Finding a crystal among films with (11-20) faces that contain phosphorus that has the wanted ionisation energy

We looked for a crystal with an ionisation energy of 5.501 eV, give or take 0.050 eV, among 12 films with (11-20) faces that contain phosphorus. Candidates were calculated one by one with PBEsol in SIESTA 5.4.2.

Earlier calculations have already provided the band gap for all candidates. They are:

| candidate | crystal structure | film | band gap (eV) |
|---|---|---|---|
| Al4SbAs2P(11-20) | R3m | 10.2 Å | 0.4 |
| Al2Ga3P5(11-20) | R3m | 7.7 Å | 1.2 |
| Al4SbP3(11-20) | R3m | 9.9 Å | 0.3 |
| In5As2P3(11-20) | R3m | 4.2 Å | 1.7 |
| In4As2PN(11-20) | R3m | 8.1 Å | 0.8 |
| GaInSbP(11-20) | P3m1 | 6.3 Å | 0.7 |
| Al5Sb3P2(11-20) | – | 11 Å, P at the surface | 1.3 |
| Ga2PN(11-20) | R3m | 3.5 Å | 2.4 |
| ZnSiAsP(11-20) | – | 8 Å, As at the surface | 0.3 |
| Al2GaAs2P(11-20) | P3m1 | 4.0 Å | 1.9 |
| K2Be2AsP(11-20) | P-6m2 | 5.7 Å | 1.4 |
| TlSbPBr(11-20) | R3m | 7.9 Å | 1.1 |

Among films with (11-20) faces that contain phosphorus, a larger band gap has mostly gone with a higher ionisation energy in earlier results, and the search uses that as a guide. The first candidate is TlSbPBr(11-20), with an ionisation energy of 4.125 eV. Since that is too low, we pick Ga2PN(11-20), whose band gap is larger at 2.4 eV. Its result is 5.687 eV. The result is above the target, so the next candidate should have a smaller band gap. Al2GaAs2P(11-20), with 1.9 eV, comes out at 5.499 eV. This crystal is the one we were after, and the search ends.